There are 8 crystals of the CsCl type to choose from. We want one whose volume per atom is 14.7 Å³, to within 0.6 Å³. The volume per atom is calculated for each candidate in turn, with GPAW 26.7.0 at the PBE level. The mean atomic mass is already known for every candidate. It is listed below.

```
candidate  mean atomic mass (u)
SrCd                        100
IrSi                        110
CoAg                         83
ZrRh                         97
HfV                         115
AgI                         117
YAu                         143
CoCu                         61
```

We pick candidates using earlier results for crystals of the CsCl type. In that group, mean atomic masses and volumes per atom mostly rise together.

1. The first candidate is YAu. Its volume per atom comes out as 23.4 Å³.
2. Since the value is too high, we look for a lower mean atomic mass. HfV has 115 u. It gives 18.5 Å³.
3. The last two results suggest, by a straight line, a mean atomic mass of about 93 u. Among those left, ZrRh is nearest with 97 u. It yields 17.9 Å³.
4. Too high. We move to a lower mean atomic mass and try CoAg (83 u). The result is 14.5 Å³.

The result is close enough to the target. So this crystal is the one we wanted.